The question is at which biaxial strain in the (001) plane the strain normal to the plane of KTaO3 (cubic perovskite) reaches -0.548 %, to within 0.060 %. Calculations with VASP 6.6.1 at the PBEsol level are used to answer it. Calculations are, however, available only at -1.6, -0.8, +0.8 and +1.6 %, so the answer must be drawn from these settings alone.

A first calculation at +0.8 % produces -0.269 %. Because a crystal that is stretched in a plane usually gets thinner across it, a value that is too high indicates which side of the range to explore. The next run, at +1.6 %, yields -0.526 %. The target of -0.548 % is thereby met to within the tolerance, and the search stops here.